This part asks at which biaxial strain in the (111) plane the density of LiAl (Fd-3m) comes to 1.73 g/cm³, with a tolerance of 0.01 g/cm³. To answer this, calculations were run with MACE-MPA-0 in MACE 0.3.16. It should be kept in mind that runs are possible only at -2, -1, 0, +1 and +2 %.

At 0 %, the first calculation gives 1.77 g/cm³. Because stretching a crystal usually lowers its density, and the value at this point is too high, it makes sense to move to +2 %. This run gave 1.70 g/cm³.

From the last two runs, a straight line would reach the target near +1.1 %. Since the nearest available setting is +1 %, the next run uses it and gives 1.73 g/cm³. This result is close enough to the target of 1.73 g/cm³, and the search stops after three runs.